Here the task is to tune the biaxial strain in the (001) plane until the Fermi velocity of YPt3 (Cu3Au type) is 3.86 ×10⁵ m/s, within 0.01 ×10⁵ m/s. The runs are done with PBE in VASP. The available runs cover -1, 0, +1 and +2 %, and no other settings.

The calculation at 0 % comes out at 3.92 ×10⁵ m/s. We are above the target. To find out which direction helps, we run at +1 % as well, which gives 3.86 ×10⁵ m/s. This is within the tolerance, so the search ends here.